In this exercise, the density of 15 crystals that contain hafnium is calculated one at a time with PBEsol in GPAW until one comes within 0.30 g/cm³ of 6.45 g/cm³.

Each candidate's mean atomic mass is given below. It does not need to be calculated:

| candidate | mean atomic mass (u) |
|---|---|
| Hf3TiNb2N6 (P-3m1) | 71.1 |
| YHfFe4 (F-43m) | 81.8 |
| Sc2HfGeO7 (Cm) | 41.2 |
| HfTa2 (cubic Laves) | 180.1 |
| HfTiSiGe (Pm) | 81.8 |
| Zr2HfTi3Al2Ni (Amm2) | 68.6 |
| HfNbC2 (R-3m) | 73.9 |
| HfNiPb (half-Heusler) | 148.1 |
| HfV4Si3 (I4/mcm) | 58.3 |
| HfV2SiC4 (P3m1) | 44.6 |
| HfTiC2 (P-6m2) | 62.6 |
| HfN (WC type) | 96.2 |
| Hf4ZnAu (C2/m) | 162.7 |
| Hf2N (rutile) | 123.7 |
| Hf4Te3S5 (Cm) | 104.8 |

To pick the next candidate, we use a trend seen in earlier results for crystals that contain hafnium: a higher mean atomic mass mostly comes with a higher density.

We start with HfN. Its density comes out as 13.57 g/cm³. That is too high, so the next candidate should have a lower mean atomic mass: Sc2HfGeO7, with 41.2 u. It gives 5.08 g/cm³. Taking a straight line through the last two points, the target falls at a mean atomic mass of about 50.1 u. Nearest among the rest is HfV2SiC4 at 44.6 u, giving 6.25 g/cm³. That is within the tolerance, so this crystal is the answer, found after three runs.